We sought which of 9 crystals of space group R3m has a minimum optical phonon frequency of 32 cm⁻¹, within 3 cm⁻¹, calculating the minimum optical phonon frequency one candidate at a time with PET-MAD-S 1.6 in UPET. Earlier calculations provide the volume per atom for every candidate, as summarized below.

```
candidate	volume per atom (Å³)
TiSn3TeS7	24.141
TiSiC2	11.674
ZnHgTeS	27.189
Si2GeSn2	26.456
Si6GeSn	22.085
Hg5Te2Se2S	31.288
GaInSbN	21.681
Al7Sb6As	28.567
Al4GaSbAs4	24.050
```

For crystals of space group R3m, earlier results indicate that the minimum optical phonon frequency is mostly lower where the volume per atom is larger. We use this to guide the choice.

The first candidate is Si6GeSn, with a calculated minimum optical phonon frequency of 100 cm⁻¹.

Being too high, this led us to a candidate with a larger volume per atom, namely Al7Sb6As (28.567 Å³), for which the calculation gives 30 cm⁻¹.

Al7Sb6As reaches 30 cm⁻¹ and thus meets the target, after a total of two runs.